## Control of volume per atom in TaSiC2 (P3m1) by biaxial strain in the (0001) plane

At which biaxial strain in the (0001) plane does the volume per atom of TaSiC2 (P3m1) come to 12.9 Å³, within 0.1 Å³? Calculations with PET-OMat-S, performed in UPET, are used to answer this. Only the following settings can be evaluated: 0, +1, +2 and +3 %.

A first calculation at +2 % yields 12.7 Å³.

At this stage the result is too low. It is known that stretching a crystal usually gives it more volume. The search therefore moves to +3 %, where the value is 12.9 Å³.

This satisfies the tolerance, and the search is concluded.